## Choosing the pressure that gives ZnTe (zinc blende) a wanted density

At which pressure does the density of ZnTe (zinc blende) come to 6.13 g/cm³, within 0.02 g/cm³? This is answered with calculations in VASP, using PBEsol. The available settings are limited to 0, 1, 2, 3 and 4 GPa.

The search starts at 0 GPa. The result is 5.74 g/cm³. The current value is too low. From physics, pressure raises the density. The search therefore moves to 2 GPa. This run gives 5.95 g/cm³.

The last two runs define a straight line. That line meets the target at about 3.7 GPa. The next run is at the nearest available setting, 4 GPa, and gives 6.13 g/cm³. That meets the target of 6.13 g/cm³. No further runs are needed.

The runs described above are summarized in the next table. Their order is the order in which they were made.

```
pressure (GPa)  density (g/cm³)
0                          5.74
2                          5.95
4                          6.13
```